**Search over number of layers for the band gap of Ga2TeSe (P3m1)**

This section finds, by HSE06@PBE calculations in GPAW, the number of layers at which the band gap of Ga2TeSe (P3m1) comes within 0.04 eV of 1.20 eV. All structures had been relaxed with PBE+D3(BJ) before these calculations. Calculations are available only at 1, 2, 3 and 4 layers.

An initial calculation at 1 layer gives 1.93 eV.

Run 1 was placed at a boundary setting and returned a value above the target. All remaining candidates lie on one side of it. The next run, at 2 layers, returned 1.62 eV.

The last step went in the right direction but not far enough. The next run, at 4 layers, gives 1.20 eV.

This satisfies the tolerance for the target value 1.20 eV, and the search ends after three runs.